Using VASP with PBE, we calculate the work function of 8 films that contain caesium one at a time until one comes within 0.05 eV of 2.16 eV. The table below summarizes what earlier calculations give for the mean nearest-neighbour distance of each candidate.

| candidate | crystal structure | film | mean nearest-neighbour distance (Å) |
|---|---|---|---|
| CsRb(110) | CsCl type | 20.3 Å | 5.09 |
| Cs2WCl6(111) | Fm-3m | 18.3 Å | 2.68 |
| Cs2K(110) | – | 11 Å, Cs at the surface | 4.54 |
| CsK3(111) | – | 12 Å, Cs at the surface | 4.54 |
| Cs2ZrAsP(010) | Immm | 10.7 Å | 2.95 |
| CsNaAu2(110) | P4/mmm | 11.1 Å | 3.17 |
| Cs2Mo(001) | Pnma | 18.9 Å | 4.06 |
| Cs2TaCl6(111) | Fm-3m | 18.4 Å | 2.71 |

Among films that contain caesium, earlier results indicate that the mean nearest-neighbour distance and the work function tend to move in opposite directions. This is used to guide the choice.

1. Our first calculation, for CsNaAu2(110), yields 2.98 eV.
2. Since the result is above the target, the next candidate should have a larger mean nearest-neighbour distance. We pick Cs2K(110) (4.54 Å), which gives 2.21 eV.

This is the crystal we were looking for, so the search stops here.